Which of these 11 crystals of three elements reaches a shear modulus of 71.36 GPa within 5.00 GPa? Running them in turn with PET-OMat-S in UPET 0.3.1.

Mean nearest-neighbour distance of the candidates, from earlier calculations:

```
candidate  structure  mean nearest-neighbour distance (Å)
Ni7RuSi8          Cm                                2.307
Al3Cu2Rh      P4/mmm                                2.590
GdFePt          Imma                                2.757
TaAl10Fe        P312                                2.719
NdIrGe3         I4mm                                2.592
NbAlC2        P4/mmm                                2.200
Ta5AlC6        P-3m1                                2.220
Ga5Bi2Sb3        R3m                                2.717
Zr3TaC4        Pm-3m                                2.322
Si9Ge2Sn          Cm                                2.392
MgGeO3           R-3                                1.920
```

We pick using a trend seen before in crystals of three elements. Those with a larger mean nearest-neighbour distance mostly have a lower shear modulus. The trend is not assumed beyond crystals of three elements. First candidate: GdFePt. Shear modulus: 54.71 GPa. Under target, so smaller mean nearest-neighbour distance next. Candidate TaAl10Fe, mean nearest-neighbour distance 2.719 Å. Result: 67.86 GPa. This crystal is the one we wanted. Search done after two runs.